Searching among crystals of space group P-3m1 that contain phosphorus for a given elastic constant C12

There are 14 crystals of space group P-3m1 that contain phosphorus to choose from. We want one whose elastic constant C12 is 69.2 GPa, within 4.0 GPa, and we calculate one candidate at a time with PET-OMat-S in UPET 0.3.1.

Before we begin, it helps to see what is known. Earlier calculations give the following formation energies for the candidates.

```json
[
  {"candidate": "CrNiP2", "formation energy (eV/atom)": -0.4563},
  {"candidate": "NaLi2LaP2", "formation energy (eV/atom)": -0.9432},
  {"candidate": "BaCd2P2", "formation energy (eV/atom)": -0.5944},
  {"candidate": "MnCrP2", "formation energy (eV/atom)": -0.4989},
  {"candidate": "VCrP2", "formation energy (eV/atom)": -0.6769},
  {"candidate": "Al2PN", "formation energy (eV/atom)": -0.2811},
  {"candidate": "BaSrPt2P2", "formation energy (eV/atom)": -1.0668},
  {"candidate": "NbMnP2", "formation energy (eV/atom)": -0.7195},
  {"candidate": "Ta2NbP3", "formation energy (eV/atom)": -0.4720},
  {"candidate": "Zr2PC", "formation energy (eV/atom)": -1.0163},
  {"candidate": "BaSrIn4P4", "formation energy (eV/atom)": -0.5979},
  {"candidate": "NiMoP2", "formation energy (eV/atom)": -0.5316},
  {"candidate": "BaSrPt2AsP", "formation energy (eV/atom)": -1.0122},
  {"candidate": "MnNiP2", "formation energy (eV/atom)": -0.4802}
]
```

Earlier results for crystals of space group P-3m1 that contain phosphorus show that those with a higher formation energy mostly have a higher elastic constant C12. We use this to guide the choice.

The search opens with NiMoP2, whose elastic constant C12 turns out to be 134.3 GPa.

Too high. To bring the value down, we move to a lower formation energy. The next candidate is NaLi2LaP2 with -0.9432 eV/atom, and it gives 26.1 GPa.

Following the straight line through the last two results leads to a formation energy near -0.7792 eV/atom. The best match left is NbMnP2, at -0.7195 eV/atom. Its value is 67.3 GPa.

We are now within the tolerance, so this is the crystal the search was meant to find.